### Density of In3SbAsN (P3m1) as a function of pressure

Calculations with PBEsol in the unnamed code are carried out at several settings of pressure in order to determine where the density of In3SbAsN (P3m1) reaches 6.21 g/cm³, within 0.01 g/cm³. Calculations are available only at the following settings: 0, 0.5, 1 and 1.5 GPa.

A first calculation is carried out at 0.5 GPa. It gives 6.11 g/cm³.

With the value too low, the relation that pressure raises the density determines the side on which to continue. The run at 1 GPa returns 6.16 g/cm³.

A linear estimate based on the last two results places the target near 1.50 GPa. The run is made at the closest available setting, 1.5 GPa, and yields 6.21 g/cm³.

As this lies within the tolerance, the search terminates here.